At which biaxial strain in the (001) plane does the minimum direct gap of TaNbO5 (P2_1/m) reach 1.905 eV, within 0.030 eV? Calculations with RPBE in SIESTA are used to answer this. The crystal structures had been relaxed beforehand with PBEsol. Calculations are available at 0, +1.2, +2.4 and +3.6 % and at no other settings.

The search opens with a run at 0 %, which gives 2.117 eV.

Too high a value from the first run, made at the end of the available range, leaves only one direction open. The next run therefore uses +2.4 % and gives 1.809 eV.

According to a straight line through the two most recent results, the target lies at about +1.7 %. Since the nearest setting available is +1.2 %, the next run is made there and gives 1.971 eV.

No available setting meets the target of 1.905 eV within the tolerance. It lies between the results for +1.2 % and +2.4 %, which are neighbours, and the nearer one is +1.2 %, giving 1.971 eV. Joining the two results by a straight line gives about +1.7 %.